## Searching crystals that contain antimony for a chosen Debye temperature

In this example, the question is which of 13 crystals that contain antimony has a Debye temperature of 128 K, within 6 K. We calculate the Debye temperature for one candidate at a time, using PET-OMAD-S in UPET 0.3.1.

We already know the mean atomic mass of all candidates. It is listed below.

```
candidate           mean atomic mass (u)
Mo6SbTe8 (R-3)                     114.6
Al4SbAsN2 (P-42m)                   41.6
SrMgCuSb2 (P3m1)                    83.8
Al4Sb3P (Amm2)                      63.0
Ga3Sb2As (I-4m2)                    87.9
Mg2Ge2SbAs2P (C2)                   62.1
Y2SbP (P4/mmm)                      82.6
Ga3SbAsP (Cm)                       72.8
AlIn2Sb2P (Cm)                      88.5
Ga3InSb3P (R3m)                     90.0
Al3Ga3Sb5P (P3m1)                   77.5
Al2GaInSb3As (Pm)                   84.8
Cs2AgSbI6 (P4/mmm)                 125.7
```

Since earlier results for crystals that contain antimony show that a higher mean atomic mass mostly comes with a lower Debye temperature, the mean atomic mass gives us a hint about where to look.

As a first try, AlIn2Sb2P gives 234 K.

That is too high, so next is a crystal with a higher mean atomic mass: Cs2AgSbI6, at 125.7 u. It gives 129 K.

That value is close enough to the target of 128 K, and this crystal is the one the search was after. It took two runs.